Which of 10 crystals of space group P4mm has a band gap of 4.11 eV, within 0.10 eV? The band gap is calculated with HSE06 in VASP, one candidate at a time. Geometries were taken from a prior relaxation with r2SCAN. Known values of the mean atomic mass for all candidates are given below.

```
candidate,mean atomic mass (u)
Sr2HfTiO6,49.76
BaCd2AsP,93.61
Sr2Li2SeSF2,42.27
BaTiS3,56.28
Rb2Cu2TeSe,84.10
BaZn2AsP,74.80
BaTiO3,46.64
Ba2TiSnO6,53.72
Mg3Pb3Se4S2,89.54
BaCaZrTiO6,41.25
```

Earlier data on crystals of space group P4mm show that the band gap is mostly smaller where the mean atomic mass is higher. This holds for crystals of space group P4mm and directs the search.

1. For Rb2Cu2TeSe, the first candidate, the band gap comes out as 1.40 eV.
2. Too low, so the search moves to a lower mean atomic mass. Sr2HfTiO6, with 49.76 u, gives 4.08 eV.

The search ends with this crystal, which meets the target of 4.11 eV after two runs.